12 crystals that contain nickel are candidates. Goal: density 6.409 g/cm³ within 0.100 g/cm³. The density of each is computed in turn with LDA in CP2K.

The table lists the mean atomic mass of each candidate, known beforehand.

```
candidate       structure  mean atomic mass (u)
CoNiP2               Pmma                 44.89
VNi2                 Immm                 56.11
Ti3NiSi4           Pmc2_1                 39.33
Co3NiSi3Ge             Pm                 49.05
YNi4B              P6/mmm                 55.75
MgNiBi       half-Heusler                 97.33
CoNiSi4            P4/mmm                 38.33
TiAl6Ni              C2/m                 33.56
CaNi2Si2           I4/mmm                 42.73
Y2MgNiAg             Cmmm                 73.74
Co2Ni2Si3Ge            Pm                 49.02
NiSi2            fluorite                 38.29
```

Among crystals that contain nickel, a higher mean atomic mass mostly goes with a higher density, according to earlier results. The search uses this.

Starting with CaNi2Si2, the calculation gives 4.926 g/cm³.

That is too low. Next comes a crystal with a higher mean atomic mass: VNi2, at 56.11 u. It gives 8.755 g/cm³.

From a straight line through the last two points, the target corresponds to a mean atomic mass of about 47.91 u. Co2Ni2Si3Ge, at 49.02 u, comes nearest among those left and yields 7.027 g/cm³.

Linear estimate: target at mean atomic mass ≈ 46.48 u. The closest remaining candidate, CoNiP2 at 44.89 u, gives 6.439 g/cm³.

With a target of 6.409 g/cm³, this crystal meets the criterion, and no further crystals are needed.